# Matching a desired longitudinal speed of sound within crystals that contain cadmium

Among 12 crystals that contain cadmium, the one with a longitudinal speed of sound of 4.53 km/s, within 0.09 km/s, was sought. The longitudinal speed of sound was calculated for one candidate at a time with PET-OMat-S in UPET. The mean atomic mass of each candidate is already known and is listed below.

```
candidate       structure  mean atomic mass (u)
Cd3Ni          Cu3Au type                    99
CdHg4S5              P3m1                   108
CrAlCdS4             Imma                    46
CdAg2SnTe2Se2        Aem2                   108
Mn2CdSi            P4/mmm                    63
CdCuAgSiSe4           I-4                    78
BeCd5Te4Se2          P3m1                   103
MnCdS2               C2/m                    58
Cd6SeS5                Cm                    76
Mg3Zn2BeCd2S8        Cmm2                    43
CdCu2PbTe4          I-42m                   120
ZnCdHgTe3              Cc                   127
```

Among crystals that contain cadmium, a higher mean atomic mass has been found in earlier results to go mostly with a lower longitudinal speed of sound, and the choice of candidates was guided accordingly. First, CdAg2SnTe2Se2 was calculated, yielding a longitudinal speed of sound of 3.05 km/s. Too low a result led to the choice of a crystal with a lower mean atomic mass, namely Mn2CdSi (63 u), which yielded 4.53 km/s. This crystal is thus the one that was looked for, and no further candidates were calculated.